Selection from crystals that contain bismuth by elastic constant C11

Which of 13 crystals that contain bismuth has an elastic constant C11 of 115.82 GPa within 5.00 GPa? To answer this, the elastic constant C11 was calculated candidate by candidate using MACE-MPA-0 in MACE.

The formation energy of each candidate, taken from earlier calculations, is listed below.

```
candidate           formation energy (eV/atom)
LuYBiP (R3m)                             -1.18
LiSn2BiO6 (R3)                           -1.70
Cs4VBiCl12 (R-3m)                        -1.63
NaYBiI (P4/mmm)                          -0.96
NiAuBi2 (P-3m1)                          -0.07
AgPt2BiO4 (I4/mmm)                       -0.53
LiPd4Bi2P (P4/mmm)                       -0.26
GaInBi2S6 (P-6m2)                        -0.39
Ba2NbBiO6 (Fm-3m)                        -2.57
Sc3BBi (Pm-3m)                           -0.54
Sr2NbBiO6 (P4/mmm)                       -2.41
Al2Ga3Bi2P3 (R3m)                        -0.16
KLiNbBiO6 (R3)                           -1.89
```

For crystals that contain bismuth, earlier results indicate that the elastic constant C11 tends to be lower when the formation energy is higher. This was used to select the next candidate.

The calculation for Ba2NbBiO6, taken first, yields 236.17 GPa.

Since the value exceeds the target, LuYBiP was taken next because of its higher formation energy of -1.18 eV/atom. The result is 101.87 GPa.

Since the value falls short of the target, Cs4VBiCl12 was taken next because of its lower formation energy of -1.63 eV/atom. The result is 15.70 GPa.

The result for Cs4VBiCl12 moved away from the target, contrary to the rule of thumb, so the formation energy alone does not determine the outcome. The search was continued. Since the value falls short of the target, Sr2NbBiO6 was taken next because of its lower formation energy of -2.41 eV/atom. The result is 189.76 GPa.

From a straight line through the previous two results, the target corresponds to a formation energy of about -2.08 eV/atom. KLiNbBiO6, at -1.89 eV/atom, is nearest among those left. Its result is 115.64 GPa.

This crystal meets the criterion, and the search stops here.